The task is to find the share of Pb replaced by Hg at which the mean nearest-neighbour distance of SnPb3S4 (Cmmm) reaches 2.82 Å, within 0.01 Å. This is determined by calculations with r2SCAN in the unnamed code. Calculations are available only at the following settings: 0, 33.3, 66.7 and 100 %.

The search starts at 100 %, with a result of 2.74 Å. Because the first run was made at an end setting and gave a value below the target, the search can continue on one side only. The next run uses 66.7 % and gives 2.82 Å. This is within the tolerance, and the search ends.